In this exercise, the minimum direct gap of 9 crystals that contain tungsten is calculated one at a time with r2SCAN in GPAW until one comes within 0.050 eV of 1.027 eV. The crystal structures were relaxed beforehand with rev-vdW-DF2, a different method from the one used for these values. Each candidate's mean atomic mass is given below. It does not need to be calculated:

```
candidate          mean atomic mass (u)
W2TeSe3 (Pmn2_1)                 122.03
WSe2 (P6_3/mmc)                  113.93
WMo3O12 (Pm)                      41.48
WSiBi2O8 (Pm)                     63.16
WMo3Te8 (P-6m2)                  124.37
WMoSe4 (P-6m2)                    99.28
WMo3Se7S (P3m1)                   88.05
W4Te7Se (Pm)                     142.29
W3MoTe4Se4 (P3m1)                122.81
```

For crystals that contain tungsten, the mean atomic mass and the minimum direct gap mostly move in opposite directions in earlier results, with a higher mean atomic mass going with a smaller minimum direct gap. The choice below follows this. The search begins with W4Te7Se, whose minimum direct gap is 0.922 eV. The result is too low, so the search moves to a lower mean atomic mass. For WMo3Te8, with 124.37 u, the value is 1.025 eV. That is within the tolerance, so this crystal is the answer, found after two runs.